Finding the share of As replaced by Sb that gives AlGaInAs3 (Pm) a target density

I searched for the share of As replaced by Sb at which the density of AlGaInAs3 (Pm) comes to 5.020 g/cm³, with a tolerance of 0.010 g/cm³, running PET-OMat-S+D3(BJ) in UPET 0.3.1. Runs are only possible at 0, 33.3, 66.7, 83.3 and 100 %, so I'll stick to those.

First I tried 66.7 %. That gives 5.100 g/cm³.

That is too high, and one run doesn't tell me which way to go, so I made a second run at 33.3 %. It gives 5.014 g/cm³. That meets the target within the tolerance, after two runs.